### Which biaxial strain in the (001) plane gives LaYCo4P4 (C2/m) the volume per atom we want?

At which biaxial strain in the (001) plane does the volume per atom of LaYCo4P4 (C2/m) reach 14.876 Å³, within 0.030 Å³? I answer this with SevenNet-0 calculations in SevenNet. Keep in mind that the calculations cover just -2, -1, 0, +1 and +2 %. Values in between were not computed.

I start at 0 % and get 14.686 Å³. The value so far is too low. Since stretching a crystal usually gives it more volume, I know which side to search on, and I try +1 % next. It gives 14.857 Å³. Close enough: the search finishes here, after two runs in total.